To find the biaxial strain in the (0001) plane that gives TiWN2 (P-6m2) a mean nearest-neighbour distance of 2.130 Å within 0.001 Å, I ran PBEsol calculations in VASP 6.6.1. We can only run the calculations at -1, 0, +1 and +2 %.

The first setting is +1 %. The result is 2.137 Å.

The value so far is too high. Since stretching a crystal usually moves its atoms apart, the next run was -1 %, which gave 2.122 Å.

The linear estimate from the last two runs is about +0.1 %. The closest setting available is 0 %, giving 2.130 Å.

This lies within the tolerance of the target, which ends the search.